Locating the pressure at which BaHg (CsCl type) reaches a target mean nearest-neighbour distance

We want to find the pressure at which BaHg (CsCl type) has a mean nearest-neighbour distance of 3.577 Å, give or take 0.003 Å. The runs use r2SCAN in VASP 6.6.1. We can run the calculation at 0, 0.5, 1 and 1.5 GPa, and at no other setting.

We start at 1.5 GPa and obtain 3.542 Å. The result so far is too low, and pressure usually brings the atoms closer together. On that basis the search continues with 1 GPa, which returns 3.560 Å. The last two points, joined by a straight line, suggest about 0.53 GPa. We take the nearest available setting, 0.5 GPa, which gives 3.579 Å. Since this is within the tolerance, we stop here.